# Finding the biaxial strain in the (001) plane that gives ScMnNi2P2 (Pmn2_1) a chosen maximum atomic spin moment

We ask at which biaxial strain in the (001) plane the maximum atomic spin moment of ScMnNi2P2 (Pmn2_1) reaches 2.92 μB, within 0.02 μB, and answer with PBEsol calculations in VASP. The answer has to come from a fixed set of settings, because runs are possible only at 0, +1, +2 and +3 %.

A first calculation at +1 % gives 3.07 μB.

That is too high, and one run does not show which way to go, so we try 0 %. It gives 2.93 μB. The result matches 2.92 μB within the tolerance, which ends the search.